Which of 12 crystals of space group Fm-3m that contain fluorine has a mean nearest-neighbour distance of 2.219 Å, within 0.020 Å? The mean nearest-neighbour distance is calculated with r2SCAN in VASP, one candidate at a time.

The candidates, with their known mean atomic mass:

\begin{tabular}{lr}
\hline
candidate & mean atomic mass (u) \\
\hline
NaPF6 & 20.99 \\
Cs2MnF6 & 48.31 \\
CoSnF6 & 36.45 \\
Rb2VF6 & 37.32 \\
ZrVF6 & 32.02 \\
Rb2GeF6 & 39.73 \\
CaSiF6 & 22.77 \\
Cs2KAgF6 & 52.68 \\
Cs2PtF6 & 63.88 \\
Cs2PdF6 & 54.03 \\
SnF3 & 43.93 \\
KInAg2F6 & 48.36 \\
\hline
\end{tabular}

For crystals of space group Fm-3m that contain fluorine, earlier results link a higher mean atomic mass mostly to a larger mean nearest-neighbour distance. The search uses this to choose candidates.

1. For NaPF6, the first candidate, the mean nearest-neighbour distance is 1.694 Å.
2. This is too low, so a crystal with a higher mean atomic mass comes next: Cs2PdF6, with 54.03 u. It gives 2.207 Å.

The value falls inside the tolerance, so the search stops with this crystal.